Screening films that contain oxygen by ionisation energy

This search asks which of 13 films that contain oxygen has an ionisation energy of 7.951 eV to within 0.100 eV. Candidates are calculated one by one with LDA, using SIESTA.

The mean nearest-neighbour distance of each candidate is known from previous calculations and is given in the table.

| candidate | crystal structure | film | mean nearest-neighbour distance (Å) |
|---|---|---|---|
| HfSiO4(110) | I4_1/amd | 4.7 Å | 1.72 |
| SrZrO2(11-20) | R3m | 5.5 Å | 2.07 |
| ZrHfO4(010) | Pc | 5.0 Å | 1.99 |
| In2CO(11-20) | P-6m2 | 3.9 Å | 2.14 |
| ZnSiO3(100) | C2/m | 11.8 Å | 1.80 |
| Zr2TiO6(010) | – | 8 Å, Ti at the surface | 1.94 |
| CaMnO3(100) | Pnma | 7.9 Å | 1.90 |
| GeSnO4(010) | Cmmm | 10.0 Å | 1.94 |
| NbInO4(001) | P2/c | 7.7 Å | 1.92 |
| SnO2(110) | rutile | 6.8 Å | 2.02 |
| GeO2(0001) | P3_121 | 7.5 Å | 1.77 |
| MgO(0001) | – | 11 Å, Mg at the surface | 2.03 |
| Ca2SnO4(010) | Pbam | 9.7 Å | 2.12 |

Among films that contain oxygen, a larger mean nearest-neighbour distance has in earlier results mostly gone with a lower ionisation energy, and we use this to pick the next candidate.

1. We start with CaMnO3(100), which gives 5.483 eV.
2. Too low, so we pick a smaller mean nearest-neighbour distance. For HfSiO4(110), with 1.72 Å, we get 8.028 eV.

The search ends here, since this crystal is the one sought.